# Finding the pressure for a set lattice parameter a in InCdCuO3 (P3m1)

At which pressure does the lattice parameter a of InCdCuO3 (P3m1) come to 3.264 Å, within 0.004 Å? Calculations with PBEsol in Quantum ESPRESSO answer this. Only the settings 0, 5, 10, 15 and 20 GPa are available for this search.

Starting at 0 GPa, the calculation gives 3.288 Å. The value so far is too high. Since pressure usually shortens the lattice parameters, the search moves to 10 GPa, which gives 3.244 Å. A straight line through the two latest results meets the target near 5.5 GPa. The closest available setting is 5 GPa, which gives 3.263 Å. The value falls within the tolerance of the target, which ends the search.

The table that follows collects the runs described above in chronological order.

| pressure (GPa) | a (Å) |
|---|---|
| 0 | 3.288 |
| 10 | 3.244 |
| 5 | 3.263 |